Question: which of 14 crystals that contain nitrogen has a density of 11.844 g/cm³, within 0.300 g/cm³? The density is calculated for one candidate at a time with SevenNet-0 in SevenNet.

Each candidate's mean atomic mass is available beforehand, as listed here.

```
candidate           mean atomic mass (u)
NbN (zinc blende)                     53
Zr3Ti2N5 (C2/m)                       44
YScAl2In4N8 (Fmm2)                    47
YScInN3 (Imm2)                        48
GaIn2N3 (Imm2)                        57
TaN (zinc blende)                     97
TiNbCN (P3m1)                         42
TaW2CN2 (Cm)                          98
Si3Ge3N8 (Cc)                         30
YScAlN3 (P3m1)                        34
TaVCN (R3m)                           64
Nb3Mo2C2N3 (Amm2)                     54
Y2Sc4AlIn3N10 (C2)                    43
ZrTiN2 (C2)                           42
```

Earlier results for crystals that contain nitrogen show that those with a higher mean atomic mass mostly have a higher density. This guides the choice of candidates. Run 1: NbN, with 6.459 g/cm³. Too low. Moving to a higher mean atomic mass, the next candidate is TaN (97 u), which gives 11.990 g/cm³. Since this crystal fits, the search stops after two runs.